Adjusting number of layers to obtain a given band gap for GaInSeS (R3m)

The question is at which number of layers the band gap of GaInSeS (R3m) reaches 0.44 eV, within 0.08 eV. I answer it with PBE+D3 calculations in CP2K. All structures used here had first been relaxed with PBE+D3(BJ). My calculations are restricted to the settings 1, 2, 3 and 4 layers, so I cannot evaluate any value in between.

I start at 1 layer. The result is 1.90 eV.
2 layers is my second choice: the first run sat at one end of the available settings and returned a value that was too high, so the remaining options all lie on one side. The run with 2 layers gives 1.22 eV.
The last change was correct in direction but insufficient. The run at 3 layers gives 0.78 eV.
The value moved toward the target without reaching it, so I continue to 4 layers. It gives 0.39 eV.
That meets the target of 0.44 eV within the tolerance, and the search ends after four runs.